# The density of crystals that contain aluminium compared with a target value

Which of 8 crystals that contain aluminium has a density of 5.431 g/cm³, within 0.300 g/cm³? The density is calculated for one candidate at a time, with r2SCAN in VASP 6.6.1.

For all candidates, the mean atomic mass is known beforehand. The values are listed below.

| candidate | structure | mean atomic mass (u) |
|---|---|---|
| LaNb2AlO8 | Cm | 40.0 |
| AlInSb2N4 | P-4m2 | 55.2 |
| AlCuRuW | Pmmm | 93.9 |
| AlIn3N4 | Cm | 53.4 |
| Al2In2Sb3As | Pmm2 | 90.5 |
| NbAlCoPt | Pmmm | 93.5 |
| Al5InSb5As | Pm | 77.8 |
| ScAl2CNO | R-3m | 23.5 |

The choice was guided by earlier results for crystals that contain aluminium, in which the density is mostly higher where the mean atomic mass is higher.

For the first candidate, NbAlCoPt, a value of 10.848 g/cm³ is found.

The last value lies above the target. Moving to a lower mean atomic mass, LaNb2AlO8 (40.0 u) is calculated, and 4.587 g/cm³ is obtained.

A straight line through the last two results puts the target at a mean atomic mass of about 47.2 u. Of the remaining candidates, AlIn3N4 comes closest (53.4 u), and it gives 6.247 g/cm³.

The search was stopped after three runs. A mean atomic mass between 40.0 u and 53.4 u is expected for the wanted crystal, as inferred from the results collected and from the rule followed in the search. None of the candidates left untried lies in that interval. Of the crystals computed, AlIn3N4 came closest, with 6.247 g/cm³.